Finding the right biaxial strain in the (001) plane for the minimum optical phonon frequency of Ba2SnO4 (I4/mmm)

To find the biaxial strain in the (001) plane at which Ba2SnO4 (I4/mmm) has a minimum optical phonon frequency of 91.4 cm⁻¹ (within 0.5 cm⁻¹), I did a series of PBEsol runs with VASP 6.6.1. The calculations can only be run at -1.6, -0.8, 0, +0.8 and +1.6 %.

The first run, at +0.8 %, gave 84.5 cm⁻¹. This falls short of the target. With only one point it is unclear in which direction to move, so the next run was at 0 %, which gave 87.0 cm⁻¹. A linear estimate from the last two points puts the target at roughly −1.41 %, so the next run was at −1.6 %, the closest available setting, giving 91.5 cm⁻¹. That falls within the tolerance, so no further runs were needed.